Finding the strain along [1-100] under uniaxial stress at which SiGe (P3m1) reaches a given uniaxial stress

The target is a uniaxial stress of 1.03 GPa for SiGe (P3m1), within 0.10 GPa, and the setting to find is the strain along [1-100] under uniaxial stress. The runs used Tersoff in LAMMPS. The setup allows runs at -1, -0.5, +0.5 and +1 % and at no other settings.

At -1 %, the first run gives -1.47 GPa.

The value so far is too low. Since more stretching needs more tensile stress, the next run was -0.5 %, which gave -0.73 GPa.

The last two runs give a linear estimate of about +0.69 %. The next run is at +0.5 %, the nearest setting, and gives 0.73 GPa.

Still short of the target in the right direction. A run at +1 %, further on, gives 1.45 GPa.

No setting reaches the target of 1.03 GPa within the tolerance. The target lies between the results for +0.5 % and +1 %, which are neighbouring settings, but neither result is close enough. The closest is +0.5 %, at 0.73 GPa. A straight line between the two results reaches 1.03 GPa at about +0.71 %.